The question was at which biaxial strain in the (001) plane the band gap of Si2Ge3SnN8 (Pm) reaches 2.289 eV, within 0.020 eV. It was answered by calculations with r2SCAN in VASP 6.6.1. The answer has to be looked for among 0, +1.2, +2.4 and +3.6 %, since runs are possible at these settings only.

The search was started at 0 %, where 2.774 eV was obtained. Since the first run already used an extreme setting and its value came out too high, the search could only continue in one direction. The next run was made at +1.2 %, which gave 2.671 eV.

The last step went the right way but not far enough, so +2.4 %, further on, was run next. It gave 2.494 eV. A straight line through the last two results gives about +3.8 % for the target. The nearest available setting is +3.6 %, which gave 2.277 eV. The target of 2.289 eV is met within the tolerance, so no further runs were needed.